# The biaxial strain in the (001) plane at which Sn2SeS (Amm2) attains a given mean nearest-neighbour distance

The biaxial strain in the (001) plane is sought at which Sn2SeS (Amm2) has a mean nearest-neighbour distance of 2.6989 Å, within 0.0010 Å, using calculations with rev-vdW-DF2 in VASP. Runs could be performed at -3, -2, -1 and 0 % and at no other settings.

At 0 %, the first run yields 2.6705 Å. The first run, at the extreme end of the available settings, gives a value below the target, so only the settings on one side remain. The next is -2 %, which gives 2.6868 Å. Drawn through the last two runs, a straight line meets the target at about -3.5 %. The next run is at -3 %, the nearest setting, and gives 2.6996 Å. The search thus ends after three runs, the target of 2.6989 Å being met within the tolerance.